In5As2P3 (I-4m2): transverse strain as a function of strain along [100] under uniaxial stress

The question is at which strain along [100] under uniaxial stress the transverse strain of In5As2P3 (I-4m2) reaches -0.27 %, within 0.03 %. Calculations with PBE in VASP answer it. Each run must use one of the settings -1, -0.5, +0.5 and +1 %.

The first run, at +0.5 %, gives -0.13 %.

The result up to now is too high. The relevant fact is that a crystal that is stretched in one direction usually shrinks across it. This points toward +1 %. At +1 % the value is -0.26 %.

The tolerance is met. The search is complete after two runs.